Among 11 crystals that contain barium, one with an elastic constant C12 of 31.53 GPa is sought. The tolerance is 3.00 GPa. Candidates are calculated one after the other with SevenNet-l3i5 in SevenNet 0.13.0. Earlier calculations supply the formation energy. The table gives it for every candidate.

\begin{tabular}{lrr}
\hline
candidate & structure & formation energy (eV/atom) \\
\hline
BaSn2PbO6 & P4/mmm & -1.7645 \\
Ba3HfTi2O9 & P-3m1 & -3.1769 \\
BaSrTi2S6 & P4/mmm & -1.5833 \\
Ba2Sr2P2O & I4/mmm & -1.5696 \\
BaSc4Si3 & P4/mmm & -0.4929 \\
Ba2HfTiO6 & Fm-3m & -3.2288 \\
BaHf2PbO6 & P4/mmm & -2.9592 \\
BaMnCu2 & P4/mmm & 0.2901 \\
BaSr2O3 & P-3m1 & -2.6334 \\
Ba2TaSnO6 & P4/mmm & -2.5422 \\
BaZr2PbO6 & P4/mmm & -2.8004 \\
\hline
\end{tabular}

Earlier results cover crystals that contain barium. In them, a lower elastic constant C12 usually accompanies a higher formation energy. That trend guides which candidate comes next. First candidate: BaZr2PbO6. The calculation gives 83.44 GPa. Too high. The next pick is BaMnCu2, whose formation energy is higher, at 0.2901 eV/atom. The result is 32.02 GPa. That is the crystal looked for. No further candidates are needed.